We seek the biaxial strain in the (0001) plane that brings the volume per atom of Ta2Nb2CN3 (P3m1) to 11.089 Å³, within 0.010 Å³, using PET-OMat-S calculations in UPET 0.3.1. Runs can be made only at 0, +0.5, +1 and +1.5 %.

Starting at 0 %: 10.938 Å³. The value so far is too low. Since stretching a crystal usually gives it more volume, the next setting is +0.5 %, on the side this indicates. It gives 11.009 Å³. By a straight line through the last two points, the target lies at about +1.06 %. Next run at +1 %, the nearest possible setting, gives 11.082 Å³. This is close enough to the target, and the search ends here after three runs.